# Which of the crystals of space group P3m1 has the wanted density?

The question here is which of 14 crystals of space group P3m1 reaches a density of 4.4 g/cm³, give or take 0.2 g/cm³. We calculated the density one candidate at a time, using AM05 in VASP. The table below lists the mean atomic mass of each candidate, which we already know.

```
candidate    mean atomic mass (u)
AlNiCu                       49.7
NaLiSO                       19.5
CdHgPCl                      94.9
NbAlPC                       40.7
Cd4TeSeS2                    90.0
MgZn3O4                      35.6
Al3AsP2                      36.3
In2PN                        68.7
Ge3C                         57.5
CoPd3Te2Se2                  98.9
ZrSi2Ge2C                    50.8
AlGaInSb3                    96.1
In3AsP2                      80.2
Ga3AsP2                      57.7
```

Our choice was guided by earlier results for crystals of space group P3m1, where those with a higher mean atomic mass mostly also have a higher density.

The first candidate is Ge3C, and its density comes out as 5.5 g/cm³.

The result is too high. NbAlPC, with a mean atomic mass of 40.7 u, is a candidate with a lower mean atomic mass, and it gives 4.3 g/cm³.

This crystal fits the target of 4.4 g/cm³, and the search ends after two runs.